Search over pressure for a wanted density of PbTiO3 (P4mm)

Runs with PET-OMAD-S in UPET were made to find the pressure at which PbTiO3 (P4mm) had a density of 8.4 g/cm³, within 0.1 g/cm³. Runs were possible only at the following settings: 0, 5, 10 and 20 GPa.

Starting at 0 GPa, the calculated value was 8.0 g/cm³. The run left the value too low. As pressure raises the density, the setting was moved to 10 GPa, and the result was 8.7 g/cm³. The last two runs, joined by a straight line, pointed to about 5.7 GPa. At 5 GPa, the closest available setting, the result was 8.4 g/cm³. This met the tolerance, and no further runs were needed. In total, three runs were made.